## Tuning ScAlGaInO6 (Cm) to a target lattice parameter c by way of the pressure

This search looks for the pressure that brings the lattice parameter c of ScAlGaInO6 (Cm) to 5.9628 Å, within 0.0040 Å, using PBE in Quantum ESPRESSO 7.5. Possible settings: 0, 2.5, 5 and 7.5 GPa only.

Starting at 5 GPa: 5.9883 Å. Current result too high, and pressure usually shortens the lattice parameters, so the search moves to 7.5 GPa. Result: 5.9636 Å. This is within the tolerance, so the search ends.